At which strain along [001] under uniaxial stress does the minimum direct gap of GeS2 (I-42d) come to 3.14 eV, within 0.01 eV? We answer this with SCAN calculations in GPAW. A relaxation with HSE06 precedes these calculations and fixes the structures. Runs are available at -3, -1.5, 0, +1.5 and +3 % and at no other setting.

We start at 0 % and obtain 3.12 eV. The value lies below the target. With only one run, the direction is unclear, so a second run at +1.5 % follows and gives 3.09 eV. From the last two runs, a linear estimate puts the target at about -1.0 %. The run at -1.5 %, the nearest available setting, returns 3.14 eV. This is within the tolerance, so the search ends.